Finding the pressure that gives Ni4GeSn (P-6m2) a chosen volume per atom

My aim was to find the pressure for which the volume per atom of Ni4GeSn (P-6m2) comes to 12.602 Å³ with an accuracy of 0.020 Å³. I did this with r2SCAN in GPAW 26.7.0. The settings available to me were 0, 2.5, 5 and 7.5 GPa, and no others.

I began with a run at 2.5 GPa, which gave 12.421 Å³. The value so far was too low. Since pressure lowers the volume per atom, I moved to 0 GPa, which gave 12.590 Å³. Since this lies within the tolerance, I took it as the final result and stopped.